The aim is to find, among 11 films that contain antimony, one with a density of states near the Fermi level of 0.627 states/eV per atom, within 0.030 states/eV per atom. Candidates are calculated one at a time with r2SCAN in the unnamed plane-wave code.

The table below lists the mean nearest-neighbour distance of each candidate, taken from earlier calculations.

```json
[
  {"candidate": "Cu3Sb(100)", "crystal structure": "Pmmn", "film": "6.4 Å", "mean nearest-neighbour distance (Å)": 2.55},
  {"candidate": "Ti5AlSb2(101)", "crystal structure": "I4/mcm", "film": "11.5 Å", "mean nearest-neighbour distance (Å)": 2.71},
  {"candidate": "AlInSbN(11-20)", "crystal structure": "P3m1", "film": "9.7 Å", "mean nearest-neighbour distance (Å)": 2.11},
  {"candidate": "CoSbS(100)", "crystal structure": "Pmn2_1", "film": "9.0 Å", "mean nearest-neighbour distance (Å)": 2.26},
  {"candidate": "Hf5Sn6Sb4(0001)", "crystal structure": "–", "film": "13 Å, Sb at the surface", "mean nearest-neighbour distance (Å)": 2.95},
  {"candidate": "Zr2Sb(100)", "crystal structure": "I4/mmm", "film": "6.1 Å", "mean nearest-neighbour distance (Å)": 2.91},
  {"candidate": "Nb2SbC(11-20)", "crystal structure": "P6_3/mmc", "film": "6.6 Å", "mean nearest-neighbour distance (Å)": 2.31},
  {"candidate": "InNiPdSb(100)", "crystal structure": "Pmn2_1", "film": "5.5 Å", "mean nearest-neighbour distance (Å)": 2.54},
  {"candidate": "InPd6Sn2Sb3(100)", "crystal structure": "–", "film": "8 Å, Sn at the surface", "mean nearest-neighbour distance (Å)": 2.69},
  {"candidate": "ThSbTe(100)", "crystal structure": "P4/nmm", "film": "6.6 Å", "mean nearest-neighbour distance (Å)": 3.14},
  {"candidate": "Ga3Sb2N(100)", "crystal structure": "I-4m2", "film": "5.8 Å", "mean nearest-neighbour distance (Å)": 2.29}
]
```

The choice is guided by earlier results for films that contain antimony: those with a larger mean nearest-neighbour distance mostly have a higher density of states near the Fermi level. Starting with AlInSbN(11-20), the density of states near the Fermi level comes out as 0.078 states/eV per atom. Too low. Next comes InNiPdSb(100), whose mean nearest-neighbour distance is larger at 2.54 Å, and it gives 0.562 states/eV per atom. A straight line through the last two results puts the target at a mean nearest-neighbour distance of about 2.60 Å. Of those left, Cu3Sb(100) comes nearest (2.55 Å), and it gives 0.237 states/eV per atom. With Cu3Sb(100), the result moved away from the target, against expectation from mean nearest-neighbour distance. Other factors play a part, and the search goes on. Hf5Sn6Sb4(0001) follows, as its mean nearest-neighbour distance of 2.95 Å is larger and the last result was too low. The result is 0.633 states/eV per atom. The search is complete, since this crystal's result is within the tolerance.